Searching crystals of space group Pmma for a wanted density of states near the Fermi level

The task is to find, among 9 crystals of space group Pmma, a crystal whose density of states near the Fermi level is 0.273 states/eV per atom to within 0.020 states/eV per atom. The density of states near the Fermi level is computed with LAK in VASP, one crystal after another. Before the calculations, all structures were relaxed with a different method, r2SCAN.

As a guide we use the mean atomic mass, known for all candidates and listed below.

| candidate | mean atomic mass (u) |
|---|---|
| WMoN2 | 77.0 |
| ZrWN2 | 75.8 |
| TaNbN2 | 75.5 |
| TiPt | 121.5 |
| TaMoN2 | 76.2 |
| ZrTaN2 | 75.0 |
| SiC | 20.0 |
| IrW | 188.0 |
| HfNi2Si | 81.0 |

For crystals of space group Pmma, earlier results suggest a simple rule: a higher mean atomic mass usually means a higher density of states near the Fermi level. We let this rule steer the search. The first calculation, for TaNbN2, gives 0.146 states/eV per atom. As the value falls short of the target, the next candidate is chosen with a higher mean atomic mass. This is TiPt (121.5 u), which yields 0.821 states/eV per atom. From the last two results, a linear estimate gives a mean atomic mass of about 84.2 u. Among the crystals not yet calculated, HfNi2Si is closest with 81.0 u. Its result is 0.481 states/eV per atom. That is too high, so the next candidate has a lower mean atomic mass: ZrWN2, with 75.8 u. It gives 0.280 states/eV per atom. This is the crystal that meets the target of 0.273 states/eV per atom, so the search is complete.